Goal: a minimum direct gap of 0.855 eV, within 0.070 eV, among 13 sheets that contain selenium. Method PBE+D4, program CP2K, one crystal per run. From earlier calculations, mean nearest-neighbour distance is already available for each candidate:

```
candidate	form	mean nearest-neighbour distance (Å)
Al2SeS	single layer	2.38
Bi2Te2Se	2 layers	3.06
In4TeSe2S	single layer	2.65
InSe	single layer	2.67
Bi2SbAsTe5Se	single layer	2.96
GaInSeS	single layer	2.52
In2SeS	single layer	2.60
As2Te2Se	single layer	2.65
Bi2Sb2Te3Se3	2 layers	2.93
Al4TeSe2S	single layer	2.44
BiSbTe2Se	2 layers	3.01
Bi2Sb2Te2SeS3	single layer	2.81
Ga2SeS	single layer	2.41
```

Guide for the search: in earlier results for sheets that contain selenium, minimum direct gap mostly falls as mean nearest-neighbour distance rises, a larger mean nearest-neighbour distance going with a smaller minimum direct gap.

Run 1, Ga2SeS: minimum direct gap 2.315 eV.

Above target, so larger mean nearest-neighbour distance next: Bi2SbAsTe5Se, mean nearest-neighbour distance 2.96 Å, gives 0.828 eV.

This crystal fits. No further candidates checked.